There are 12 crystals of space group P3m1 that contain silicon to choose from, and the goal is a Young's modulus of 159.5 GPa within 10.0 GPa. Candidates are calculated in turn with PET-MAD-S 1.6 in UPET 0.3.1. Earlier calculations already provide the formation energy of all candidates:

```
candidate   formation energy (eV/atom)
TiSi2C3                         −0.264
Si5SnC6                         −0.058
Si6SnC9                          0.468
Ta2NbSiC4                       −0.108
HfWSi                            0.046
Si5Ge2SnC4                       0.319
Hf2TaSi3C6                      −0.202
Si5Pb3                           0.323
HfSi2C3                         −0.180
ZrSi2C3                         −0.114
Si5Ge6Pb                         0.114
SiSn2Pb5                         0.239
```

For crystals of space group P3m1 that contain silicon, earlier results link a higher formation energy to a lower Young's modulus in most cases. This is used to pick the next candidate.

1. The first candidate is SiSn2Pb5, with a Young's modulus of 36.8 GPa.
2. To bring the value up, the next candidate has a lower formation energy: Si5SnC6 (−0.058 eV/atom). The result is 359.8 GPa.
3. The straight line through the two most recent results crosses the target at a formation energy of about 0.126 eV/atom. Si5Ge6Pb, at 0.114 eV/atom, is the closest candidate left and gives 98.0 GPa.
4. A linear estimate from the last two points places the target near a formation energy of 0.074 eV/atom. The nearest candidate left is HfWSi (0.046 eV/atom), which gives 158.2 GPa.

That is within the tolerance, so this crystal is the one being looked for.